Here I determine the biaxial strain in the (11-20) plane at which YGaN2 (P3m1) reaches a volume per atom of 14.07 Å³, within 0.01 Å³, by calculation with LDA in VASP. I can only carry out calculations at -2.25, -1.5, -0.75 and 0 % and at no other setting.

My first calculation is at 0 %, and the result is 14.25 Å³. So far the value is too high. From physics, stretching a crystal usually gives it more volume. I therefore continue with -1.5 %, and the result is 14.06 Å³. I am now within the tolerance of the target and stop after two runs.